Finding among crystals of four elements a crystal with a given band gap

Among 10 crystals of four elements, the workflow searches for one with a band gap of 1.096 eV within 0.070 eV. The band gap is obtained from PBE+D3(BJ) calculations in SIESTA, one candidate at a time. Previous calculations have determined the formation energy of each candidate. These values are collected in the table below.

```
candidate,structure,formation energy (eV/atom)
Bi2Sb2Te5S,C2/m,-0.222
Zn3AlGaN4,Cc,-0.376
Ba2LaSbO6,C2/m,-2.694
MgHg3Te2S2,P3m1,-0.483
GaIn3TeSe3,Cm,-0.450
KSr2AsBr2,P-6m2,-1.842
Zn10TeSe8S,Cm,-0.574
AlInBiAs,R3m,-0.060
Ga4TeSeS2,P3m1,-0.560
CsSnI2Cl,Pmmm,-1.482
```

The choice of candidates is guided by earlier results for crystals of four elements: there, a higher formation energy mostly comes with a smaller band gap.

1. Starting with Zn3AlGaN4, the calculated band gap is 0.938 eV.
2. The result is below the target. The search therefore moves to a crystal with a lower formation energy, MgHg3Te2S2 (-0.483 eV/atom), which gives 0.000 eV.
3. The result for MgHg3Te2S2 moved away from the target, against the rule of thumb, so the formation energy is not all that decides the outcome. The search continues. Since the value is too low, a candidate with a lower formation energy is chosen next. This is CsSnI2Cl, whose formation energy is -1.482 eV/atom, and its result is 1.753 eV.
4. Since the value is too high, a candidate with a higher formation energy is chosen next. This is Zn10TeSe8S, whose formation energy is -0.574 eV/atom, and its result is 1.106 eV.

At 1.106 eV, the value for Zn10TeSe8S is within the tolerance. The search is complete after four runs.